**Locating the pressure that yields a desired volume per atom for MgO (P6_3/mmc)**

The aim is a volume per atom of 10.78 Å³ (tolerance 0.05 Å³) for MgO (P6_3/mmc), to be reached by varying the pressure. Calculations use PBEsol in VASP. No setting other than 0, 4, 8, 12 and 16 GPa can be sampled.

A first calculation at 0 GPa returns 11.06 Å³. 8 GPa is chosen next because the value is too high and pressure lowers the volume per atom. This run gives 10.48 Å³. A linear estimate from the last two points places the target near 3.9 GPa. We run the closest setting, 4 GPa, and obtain 10.75 Å³. No further adjustment is required, as this result meets the tolerance.